At which share of Cl replaced by F does the Young's modulus of KCl (rock salt) reach 34.39 GPa, within 1.00 GPa? We answered this with calculations using PBEsol in Quantum ESPRESSO 7.5. Calculations are available only at 0, 25, 50, 75 and 100 %, so the answer is limited to these settings.

The search began at 25 %, where the value is 28.30 GPa.

This is too low, and since one run does not show which way to go, we made a second run at 0 %, which gives 25.92 GPa.

A straight line through the last two runs reaches the target at about 89 %. The nearest available setting is 100 %, which gives 46.88 GPa.

The last two runs, joined by a straight line, suggest roughly 40 %, and the nearest setting we could use, 50 %, yields 31.53 GPa.

With the target between the values at 50 % and 100 %, we tried 75 %, between the two, which yields 36.91 GPa.

The search ends without a match. The settings 50 % and 75 % are neighbours, and the target of 34.39 GPa falls between their results, yet both miss the tolerance. The closest result, 36.91 GPa, comes from 75 %. Interpolating linearly between the two suggests about 63 %.